Which of 9 crystals of space group P-6m2 that contain cobalt has a formation energy of 0.0501 eV/atom, within 0.0100 eV/atom? Candidates are calculated one at a time with PET-OMat-S in UPET.

The table below lists the mean nearest-neighbour distance of each candidate, taken from earlier calculations.

```
candidate   mean nearest-neighbour distance (Å)
TiCo6SiGe5                                 2.42
Al6CoAu                                    2.49
MnFe2Co                                    2.41
Co7Ir                                      2.47
CoNi4Pd5                                   2.63
Al6CoCu                                    2.47
Al6CoAg                                    2.50
Al5Co3Ru2                                  2.56
Co2SeS                                     2.38
```

For crystals of space group P-6m2 that contain cobalt, earlier results indicate that the formation energy is mostly higher when the mean nearest-neighbour distance is larger. This rule guided the next choice. The first candidate is TiCo6SiGe5, with a formation energy of -0.3466 eV/atom. Since the value is too low, the next candidate should have a larger mean nearest-neighbour distance. CoNi4Pd5 (2.63 Å) is chosen and gives 0.0835 eV/atom. The result is too high, so a crystal with a smaller mean nearest-neighbour distance is chosen next: Al5Co3Ru2, with 2.56 Å. It gives 0.0503 eV/atom. With this result the search is complete: this crystal is the one required.